Which of 12 crystals that contain iridium has a longitudinal speed of sound of 5.121 km/s, within 0.060 km/s? The longitudinal speed of sound is calculated for one candidate at a time with PBEsol in the unnamed plane-wave code.

The candidates and their volumes per atom, as found in earlier calculations, are these:

```
candidate	volume per atom (Å³)
AgIrRuMo (P3m1)	14.8
IrSn (P6/mmm)	19.6
IrSb3 (Im-3)	25.0
IrMo (R-3m)	14.6
Al4NiPtIrRu (Pmmm)	13.1
Cu2Ir (I4/mmm)	12.4
In3Ir2 (P-3m1)	19.2
TiMnIrGe (F-43m)	13.1
TiVIrMo (F-43m)	14.2
Ir3Sn2S2 (R-3m)	17.8
Al4CoIr2 (R-3m)	14.2
Al2PtIr (P4/mmm)	13.9
```

Previous work on crystals that contain iridium shows that their volumes per atom and longitudinal speeds of sound mostly move in opposite directions, which guides the selection.

Starting with IrSn, we obtain a longitudinal speed of sound of 4.688 km/s.

To raise the result, we choose Ir3Sn2S2, whose volume per atom of 17.8 Å³ is smaller. The calculation gives 4.363 km/s.

For Ir3Sn2S2 the value went the wrong way, although the rule of thumb suggested otherwise. The volume per atom alone does not decide the outcome. Since the value falls short of the target, Al4NiPtIrRu follows, with a smaller volume per atom of 13.1 Å³. It yields 5.673 km/s.

A straight line through the last two results puts the target at a volume per atom of about 15.1 Å³. Of the remaining candidates, AgIrRuMo comes nearest, with 14.8 Å³, and it gives 5.176 km/s.

The search stops here, since this crystal meets the requirement. It took four runs.